One of 8 crystals that contain fluorine is wanted whose maximum zone-centre phonon frequency without LO shift is 682.0 cm⁻¹ within 10.0 cm⁻¹. The maximum zone-centre phonon frequency without LO shift comes from r2SCAN+D4 runs in the unnamed code, one crystal per run.

Earlier calculations give the following mean nearest-neighbour distances for the candidates.

```
candidate           structure  mean nearest-neighbour distance (Å)
RbPF6                     R-3                               1.7817
CaF2                 fluorite                               2.3508
CaF2                     Pnnm                               2.2417
RbAsF6                    R-3                               1.8898
CdF2                 fluorite                               2.3278
RbZnF3       cubic perovskite                               2.2189
RbCdF3       cubic perovskite                               2.3855
BaSrCu2S2F2              P4mm                               2.4468
```

The mean nearest-neighbour distance serves as a guide here, since earlier results for crystals that contain fluorine show that a larger mean nearest-neighbour distance mostly comes with a lower maximum zone-centre phonon frequency without LO shift.

We start with RbPF6 and obtain 807.1 cm⁻¹. Since that is too high, RbAsF6, with a larger mean nearest-neighbour distance of 1.8898 Å, is next. Result: 678.3 cm⁻¹. After two runs, RbAsF6 gives 678.3 cm⁻¹, which meets the target.